# Screening point defects in crystals that contain zirconium for a chosen substitution energy

Among 14 point defects in crystals that contain zirconium, we seek one whose substitution energy is 8.9 eV, to within 0.4 eV. Each candidate is calculated in turn with r2SCAN+D3(BJ)-ATM, using the unnamed code.

Earlier work has established the distance to the site's neighbours of all candidates. The values are as follows.

| candidate | crystal structure | defect | mean distance to neighbours (Å) |
|---|---|---|---|
| ZrHf2S6 | P-3m1 | As-doped, cell of 36 atoms | 2.6980 |
| ZrSiO4 | I4_1/amd | As-doped, cell of 48 atoms | 2.1276 |
| Zr3CN | R3c | O-doped, cell of 30 atoms | 2.3133 |
| ZrO2 | P4_2/nmc | Ru-doped, cell of 48 atoms | 1.9662 |
| ZrTe | WC type | I-doped, cell of 36 atoms | 2.9450 |
| ZrMoS4 | P-6m2 | P-doped, −1.6% biaxial strain in the (0001) plane, cell of 24 atoms | 2.5875 |
| BaSrZr2O6 | I-42m | Nb-doped, cell of 40 atoms | 2.0369 |
| LiZrAlPd | F-43m | Be-doped, cell of 32 atoms | 2.6780 |
| ZrN | rock salt | Se-doped, cell of 54 atoms | 2.5416 |
| ZrHf2TiO8 | P-42m | Ta-doped, cell of 48 atoms | 2.1771 |
| ZrGeTe4 | Cmc2_1 | Sb-doped, cell of 36 atoms | 2.9199 |
| ZrHf3Se3S5 | Cm | V-doped, cell of 24 atoms | 2.4895 |
| ZrSeS | P3m1 | I-doped, cell of 27 atoms | 2.9956 |
| ZrTiSe2S2 | P3m1 | Br-doped, cell of 24 atoms | 2.7148 |

Since earlier results for point defects in crystals that contain zirconium show that a larger distance to the site's neighbours mostly accompanies a lower substitution energy, we let the distance to the site's neighbours guide the choice.

The search starts at Be-doped LiZrAlPd, whose calculated substitution energy is 0.8 eV.

This is too low, so a crystal with a smaller distance to the site's neighbours is taken next: Ru-doped ZrO2, with a distance to the site's neighbours of 1.9662 Å. It gives 9.1 eV.

This crystal is therefore the one sought, and the search ends here.